Using VASP with PBE, we looked for the biaxial strain in the (001) plane at which Mg2ZnO3 (C2/m) attains a mean nearest-neighbour distance of 2.135 Å, accepting results within 0.002 Å. Runs are available at -1.5, -0.75, 0, +0.75 and +1.5 % and at no other settings.

Beginning at 0 %, we find 2.125 Å. The value so far is too low. Since stretching a crystal usually moves its atoms apart, the next run moved to +0.75 %, which gave 2.134 Å. This meets the target of 2.135 Å within the tolerance, which concludes the search.